This memo records a search among 10 crystals that contain indium for a minimum direct gap of 1.0 eV within 0.1 eV, calculating one candidate at a time with LDA in the unnamed code. For each candidate, formation energy is already available from earlier calculations:

| candidate | formation energy (eV/atom) |
|---|---|
| Al2InP3 (P3m1) | −0.454 |
| AlInO3 (R3c) | −2.602 |
| Y3GaInN5 (R3m) | −1.242 |
| AlGaIn2O6 (P-6m2) | −2.325 |
| GaInN2 (P3m1) | −0.383 |
| Al3InSb4 (R3m) | −0.123 |
| InBiSO2 (I4mm) | −1.167 |
| Ga2In2Se3S (P3m1) | −0.510 |
| Sc3InN4 (Pm-3m) | −1.661 |
| In3AsP2 (P3m1) | −0.205 |

Guide for crystals that contain indium: a higher formation energy mostly means a smaller minimum direct gap, according to earlier results. Candidate 1: AlGaIn2O6. Result: 2.4 eV. The last value is too high. Moving to a higher formation energy, the next candidate is InBiSO2, with −1.167 eV/atom. It gives 1.0 eV. This crystal satisfies the requirement, so no further candidates are checked. Total: two runs.